Finding a target density among crystals of space group R3m that contain sulfur

Calculations with PBE in VASP 6.6.1, done one candidate at a time, were used to find which of 11 crystals of space group R3m that contain sulfur has a density of 5.21 g/cm³, within 0.07 g/cm³.

The mean atomic mass of each candidate is already known:

```
candidate    mean atomic mass (u)
InCuSeS                      72.3
Cu4TeSeS2                    65.6
SrSnS3                       60.5
Mo4SeS7                      57.3
Zn5Te4S                      86.9
Mg4TeSeS2                    46.0
MgZn3SeS3                    49.4
TiSn3TeS7                    63.0
Sn3Pb4Se2S5                 107.4
In2CS                        68.4
Ge4Te3S                      88.2
```

The choice is guided by earlier results for crystals of space group R3m that contain sulfur, where a higher mean atomic mass mostly came with a higher density. The calculated density of Sn3Pb4Se2S5, the first candidate, is 6.60 g/cm³. Above target, so the next candidate has a lower mean atomic mass: Zn5Te4S at 86.9 u. It gives 5.23 g/cm³. This crystal meets the target within the tolerance. Total: two runs.